# Finding the pressure at which Li7AuO4 (R-3m) reaches a chosen mean nearest-neighbour distance

The task is to find the pressure at which Li7AuO4 (R-3m) has a mean nearest-neighbour distance of 1.8528 Å, to within 0.0070 Å, using calculations with MACE-MPA-0 in MACE 0.3.16. The set of possible settings is fixed: runs can be made at 0, 4, 8 and 16 GPa, but not at any other value.

A first run at 4 GPa gives a value of 1.8052 Å. Since the value is too low and pressure usually brings the atoms closer together, there is no need to test settings on the other side. The next run, at 0 GPa, produces 1.8523 Å. This lies within the tolerance of the target, so the search ends here.